The question is at which biaxial strain in the (001) plane the mean nearest-neighbour distance of Rh (fcc) reaches 2.652 Å, within 0.004 Å. I answered it with PET-OMat-S calculations in UPET 0.3.1. I can only run it at -3, -2, -1 and 0 %.

Starting at 0 %, I got 2.708 Å. The current value is too high. The relevant fact here is that stretching a crystal usually moves its atoms apart. Following it, the next setting is −1 %. That run gives 2.681 Å. A straight line through the last two runs reaches the target at about −2.1 %. The nearest available setting is −2 %, which gives 2.654 Å. That result meets the target within the tolerance. No further runs are needed.